At which pressure does the effective hole mass of In2PI (R3m) come to 0.38 mₑ, to within 0.01 mₑ? This question is addressed through PBE+D3(BJ) calculations carried out in GPAW 26.7.0. It should be noted that results can be obtained only at 0, 0.5, 1 and 2 GPa.

The initial run was made at 0 GPa and produced 0.49 mₑ. The first run used the setting at one end of the range, and its value came out too high. That leaves only the settings on one side, so 0.5 GPa is tried next. It gives 0.43 mₑ.

On a straight-line estimate through the last two results, the target lies at about 0.92 GPa. The next run was therefore made at 1 GPa, the nearest possible setting, and gave 0.41 mₑ. A straight line through the last two runs reaches the target at about 1.75 GPa. The nearest available setting is 2 GPa, which gave 0.38 mₑ. The search is therefore complete, having required four runs in total.

The following table records each of these runs in the sequence in which it was performed.

| pressure (GPa) | hole mass (mₑ) |
|---|---|
| 0 | 0.49 |
| 0.5 | 0.43 |
| 1 | 0.41 |
| 2 | 0.38 |